The target is a formation energy of -0.906 eV/atom, with a tolerance of 0.050 eV/atom. We compute candidates from 10 crystals of three elements one after the other, using PBE in CP2K.

Each candidate comes with a known mean atomic mass, as listed here:

| candidate | mean atomic mass (u) |
|---|---|
| LaGaSe3 (R3c) | 89.1 |
| Ni3Au2Sn2 (Cm) | 115.3 |
| PdIrGe2 (P2_1) | 111.0 |
| Rb2PtGe2 (P-3m1) | 102.3 |
| HfIn3N4 (Pm-3m) | 72.4 |
| GeSn2Pb5 (Pmm2) | 168.3 |
| HfTaN2 (Imm2) | 96.9 |
| Ti2TaC3 (Immm) | 52.1 |
| WTeO6 (R-3) | 50.9 |
| MgZrHg6 (P-6m2) | 164.9 |

The choice follows a trend seen in earlier results for crystals of three elements. Those with a higher mean atomic mass mostly also have a higher formation energy.

The first candidate is HfIn3N4, and its formation energy comes out as -0.112 eV/atom. The result lies above the target. We move to a lower mean atomic mass and choose WTeO6 (50.9 u), which yields -1.276 eV/atom. A straight line through the two latest results points to a mean atomic mass near 57.7 u. Of the candidates left, Ti2TaC3 (52.1 u) fits best. It gives -0.918 eV/atom. This crystal matches the target of -0.906 eV/atom, and the search stops after three runs.